Here we search 11 crystals that contain platinum for a maximum atomic spin moment of 3.58 μB, to within 0.03 μB. Each candidate is calculated in turn with PBEsol, using Quantum ESPRESSO 7.5.

Each candidate's volume per atom is available from earlier work, summarised here:

| candidate | structure | volume per atom (Å³) |
|---|---|---|
| Fe2Ni3Pt3 | P4mm | 12.57 |
| FeNiPdPt | Pmmm | 13.06 |
| MnFePdPt | Cmmm | 13.78 |
| FeCoNiPt | Pmmm | 11.92 |
| Mn2NiPtSb2 | P-62m | 16.75 |
| Fe4Ni3Pt | C2/m | 11.49 |
| Fe2Ni3Pt3 | Pmmm | 12.57 |
| MnFe2Ni2Pt3 | Pmmm | 12.86 |
| Fe2Pt | P-3m1 | 12.98 |
| FeCoPt2 | Heusler | 13.32 |
| Mn3Pt | Cu3Au type | 11.57 |

The choice is guided by a trend seen earlier for crystals that contain platinum: those with a larger volume per atom tend to have a larger maximum atomic spin moment. For the first candidate, FeCoNiPt, the calculated maximum atomic spin moment is 2.89 μB. Since the value falls short, we turn to FeNiPdPt, with a larger volume per atom of 13.06 Å³. The result is 3.20 μB. Below target. Next is MnFePdPt, chosen for its larger volume per atom (13.78 Å³), and it gives 3.49 μB. Too low, so the next pick has a larger volume per atom. That is Mn2NiPtSb2, at 16.75 Å³, and it comes out at 3.58 μB. That is a match, which ends the search after four runs.